It is to be found which of 8 crystals of space group R-3c reaches a lattice parameter a of 5.607 Å to within 0.030 Å. For this, PBE+D3(BJ) calculations in CP2K are run on one candidate at a time. Known values of the mean atomic mass are available for every candidate, as listed here.

```
candidate,mean atomic mass (u)
CaCO3,20
KBiO3,59
LaAlO3,43
LuBO3,47
Al2O3,20
TeO3,44
ZnCO3,25
LiBiO3,53
```

In choosing candidates, use is made of earlier results for crystals of space group R-3c, in which a larger lattice parameter a was mostly found where the mean atomic mass was higher.

A first calculation was made for LaAlO3, giving 5.380 Å. Since the result was too low, LiBiO3 was chosen next for its higher mean atomic mass of 53 u. A value of 5.457 Å was obtained. The value is too low. The search moves to a higher mean atomic mass. For KBiO3, with 59 u, the result is 6.066 Å. At this stage the search is considered complete, with no crystal found. The results so far, read together with the search rule, point to a mean atomic mass between 53 u and 59 u. No untried candidate is located in that range. Of all the results, the one for LiBiO3 came closest, at 5.457 Å. The total effort amounted to three runs.